I ran r2SCANh in VASP 6.6.1 to find the shear strain between [100] and [010] at which Y2ScInN4 (Pmmm) reaches a band gap of 1.699 eV. The tolerance was 0.010 eV. The geometries come from an earlier relaxation with PBE. That is not the method behind the values here. The runs are limited to 0, +2.25, +4.5 and +6.75 %.

I started at +6.75 %. That gives 1.507 eV.

Since the first run already used a setting at the end of the range, there was nowhere to go but back. Its value had been too low. I moved to +2.25 %. That run gives 1.661 eV.

That step went the right way but not far enough. So I went further, to 0 %. It gives 1.705 eV.

That is close enough to the target of 1.699 eV, and I stopped there.